# Adjusting biaxial strain in the (0001) plane to set the band gap of B2SbAs (P3m1)

This search determines the biaxial strain in the (0001) plane that brings the band gap of B2SbAs (P3m1) to 1.122 eV, within 0.004 eV. Calculations use G0W0@PBEsol and are performed in VASP. Structures used in these calculations had been relaxed with PBE. Runs are available only at the following settings: -2.4, -1.6, -0.8 and 0 %.

At 0 %, the calculated value is 1.135 eV. First run: boundary setting, value too high. Consequently only one direction is open. The next run, with -1.6 %, returns 1.083 eV.

Since the results at -1.6 % and 0 % bracket the target, -0.8 % is chosen next. Result: 1.114 eV. Between -0.8 % and 0 %, two neighbouring settings, the computed value passes through the target of 1.122 eV. Neither run lies within the tolerance, however. The nearest value, 1.114 eV, belongs to -0.8 %. A linear fit through both results reaches the target at about -0.50 %.